The question was which of 11 crystals of space group P1 had a formation energy of -0.765 eV/atom, within 0.090 eV/atom. We calculated the formation energy one candidate at a time, with PBE in VASP 6.6.1.

We already had the mean atomic mass of all candidates. Here it is.

| candidate | mean atomic mass (u) |
|---|---|
| In5BAs4P2 | 78.88 |
| ZrHfCN | 73.93 |
| AlGaBiP | 84.16 |
| ScAl2Ga2N5 | 30.84 |
| Mg3Si2Ge2SnN8 | 31.57 |
| Ta2Nb2As3P | 100.43 |
| Ga4SeS5 | 51.82 |
| SiGeO4 | 27.45 |
| Al3Ga3AsP5 | 43.33 |
| MgCr2P2O10 | 23.35 |
| Co2NiCu3Ir2 | 93.95 |

The choice followed earlier results for crystals of space group P1. In these, the formation energy was mostly higher where the mean atomic mass was higher.

The first candidate was Ga4SeS5. Its formation energy came out as -0.641 eV/atom. Too high. The next candidate needed a lower mean atomic mass. Al3Ga3AsP5 had 43.33 u and gave -0.503 eV/atom. The value for Al3Ga3AsP5 went the wrong way. Mean atomic mass did not explain everything. We kept searching. Since the result is above the target, I picked Mg3Si2Ge2SnN8, whose mean atomic mass is lower, at 31.57 u. It came out at -0.608 eV/atom. This was too high. We picked SiGeO4, with a lower mean atomic mass of 27.45 u. The result was -2.203 eV/atom. Below the target. A crystal with a higher mean atomic mass was needed. We took ScAl2Ga2N5 (30.84 u), which gave -0.806 eV/atom. That was within the tolerance, so this crystal was the one sought. No more crystals were tried.